The task is to determine the biaxial strain in the (110) plane at which the volume per atom of CdTe (zinc blende) reaches 34.61 Å³, within 0.04 Å³. This is addressed by calculations with PBEsol in VASP. Only the following settings can be evaluated: -1, -0.5, 0, +0.5 and +1 %.

The first run, at 0 %, gives 34.22 Å³.

The value so far is too low. Since stretching a crystal usually gives it more volume, the next run uses +1 %, which gives 34.59 Å³.

This meets the tolerance, and the search is complete after two runs.